**Searching over the biaxial strain in the (100) plane for a wanted band gap in AlInCu2O4 (Imm2)**

The target for AlInCu2O4 (Imm2) is a band gap of 1.218 eV, within 0.020 eV. The setting to find is the biaxial strain in the (100) plane, and LDA calculations in CP2K are used for it. The structures come from an earlier relaxation with PBEsol. The available settings are -3, -2, -1 and 0 %, and no others.

A first run at 0 % comes out at 0.920 eV. Too low on the first run, at the edge of the range. Only one direction is left to search. With −1 %, the result is 1.027 eV. The linear estimate from the last two runs is about −2.8 %. The closest available setting is −3 %, and it gives 1.226 eV. That matches 1.218 eV within the tolerance, so no more runs are needed.